At which pressure does the lattice parameter a of HfI2F2 (Cmmm) come to 4.1299 Å, within 0.0020 Å? This is determined from vdW-DF-C09 calculations carried out in SIESTA. Runs can be performed at 0, 0.5, 1 and 1.5 GPa and at no other settings.

The search begins at 0.5 GPa, where the value is 4.1200 Å. The current value is too low. It is known that pressure usually shortens the lattice parameters. The search therefore moves to 0 GPa, which yields 4.1312 Å. The target, 4.1299 Å, is thus reached within the tolerance after two runs.